We searched for the thickness of a film with (0001) faces that brought the band gap of In2O3 (R-3c) to 1.62 eV, within 0.02 eV, using PBEsol+D3(BJ) calculations in Quantum ESPRESSO. Before these calculations, the structures were relaxed with PBEsol. Runs could be carried out only at 7.3, 9.7, 12.1 and 14.6 Å.

At 14.6 Å, the first calculation gave 1.23 eV.

The opening run sat at one end of the range of settings, and its result was too low. That left settings on one side only, and the run at 12.1 Å that followed gave 1.29 eV.

The result improved but still missed the target, so the search moved further, to 9.7 Å, giving 1.43 eV.

Since the last step had not gone far enough, the next run was at 7.3 Å. The result was 1.61 eV.

The value fell within the tolerance around the target of 1.62 eV, which ended the search.